Using PBE in CP2K 2026.2, we look for the share of In replaced by Ga that gives AlIn5N6 (P31m) a formation energy of -0.3736 eV/atom, within 0.0200 eV/atom. For this question the available settings are 0, 40, 60, 80 and 100 %, and the answer must be drawn from among them.

The search starts at 40 %, where the calculation gives -0.2983 eV/atom.
This is too high, and a single run does not tell us in which direction to move, so a second run is made at 80 %. It gives -0.4946 eV/atom.
A linear estimate from the last two runs places the target near 55 %. We take the nearest available setting, 60 %, and obtain -0.3660 eV/atom.
The result meets the target of -0.3736 eV/atom within the tolerance, which ends the search after three runs.